For 11 point defects in crystals that contain antimony, the defect formation energy is calculated successively with SevenNet-0+D3(BJ) in SevenNet 0.13.0 until one is found with a value of 0.81 eV, within 0.07 eV. The maximum shifts of a host atom of the candidates are known from previous calculations and are given below.

<table>
<tr><th>candidate</th><th>crystal structure</th><th>defect</th><th>max. shift of a host atom (Å)</th></tr>
<tr><td>Bi3SbTe5S</td><td>Cm</td><td>Bi vacancy (site 3 of 3), cell of 29 atoms</td><td>0.26</td></tr>
<tr><td>SbOF</td><td>Pnma</td><td>F vacancy, cell of 23 atoms</td><td>0.31</td></tr>
<tr><td>BiSb3Te5Se</td><td>R3m</td><td>Bi-on-Sb antisite (site 3 of 3), cell of 30 atoms</td><td>0.06</td></tr>
<tr><td>Sb2TeSeS</td><td>R3m</td><td>Sb-on-S antisite, cell of 35 atoms</td><td>0.13</td></tr>
<tr><td>Al2Ga3BSb5As</td><td>Cm</td><td>B interstitial, cell of 25 atoms</td><td>0.80</td></tr>
<tr><td>SbSI</td><td>Pnma</td><td>Sb-on-I antisite, cell of 24 atoms</td><td>0.15</td></tr>
<tr><td>AlGaSbAs</td><td>R3m</td><td>As interstitial, cell of 29 atoms</td><td>1.23</td></tr>
<tr><td>Ga5Sb2As3</td><td>R3m</td><td>As vacancy (site 3 of 3), cell of 29 atoms</td><td>1.87</td></tr>
<tr><td>Bi2Sb2Te3Se3</td><td>Pm</td><td>Te-on-Se antisite (next to 1 Bi and 2 Sb), cell of 30 atoms</td><td>0.09</td></tr>
<tr><td>Ga8Sb2As3P3</td><td>Pm</td><td>Ga vacancy (site 6 of 8), cell of 31 atoms</td><td>0.53</td></tr>
<tr><td>KCdSb</td><td>P4/nmm</td><td>Sb-on-Cd antisite, cell of 24 atoms</td><td>0.15</td></tr>
</table>

For point defects in crystals that contain antimony, the maximum shift of a host atom and the defect formation energy have been found to rise together in most cases, which informs the selection of the next candidate. The first calculation concerns the Bi-on-Sb antisite in BiSb3Te5Se and yields a defect formation energy of −0.30 eV. The value lies below the target. The next candidate is therefore the Ga vacancy in Ga8Sb2As3P3, with a larger maximum shift of a host atom of 0.53 Å, and its calculation yields 1.64 eV. The last two results, taken along a straight line, suggest a maximum shift of a host atom near 0.33 Å. Among those not yet calculated, the F vacancy in SbOF comes closest at 0.31 Å. Its result is 3.91 eV. For the F vacancy in SbOF, the result moved away from the target in spite of the rule of thumb. Evidently the maximum shift of a host atom is not all that matters, and further candidates are considered. Since the value exceeds the target, the search turns to a crystal with a smaller maximum shift of a host atom, namely the Te-on-Se antisite in Bi2Sb2Te3Se3 (0.09 Å). The result is 0.20 eV. A straight line through the last two results places the target at a maximum shift of a host atom of about 0.13 Å. Among the remaining candidates, the Sb-on-S antisite in Sb2TeSeS comes nearest, with 0.13 Å, and gives 0.76 eV. With this value the search is complete, as this crystal meets the requirement.